Finding the thickness of a film with (001) faces that gives CrB (Cmcm) the wanted mean nearest-neighbour distance

At which thickness of a film with (001) faces does the mean nearest-neighbour distance of CrB (Cmcm) reach 1.9667 Å, within 0.0008 Å? To answer this, we ran CHGNet 0.3.0 calculations in the chgnet package. Runs exist for 4.3, 10.1, 15.9 and 21.7 Å and for no other settings.

The search begins at 15.9 Å, with a result of 1.9628 Å. Too low so far. To see which way the value moves, we add a run at 10.1 Å, which gives 1.9562 Å. The last step went the wrong way, so the next run is on the other side, at 21.7 Å. It gives 1.9668 Å. It is within the tolerance, so the search is done after three runs.

All runs mentioned so far are collected below, in the order they were carried out.

```
thickness (Å)	mean nearest-neighbour distance (Å)
15.9	1.9628
10.1	1.9562
21.7	1.9668
```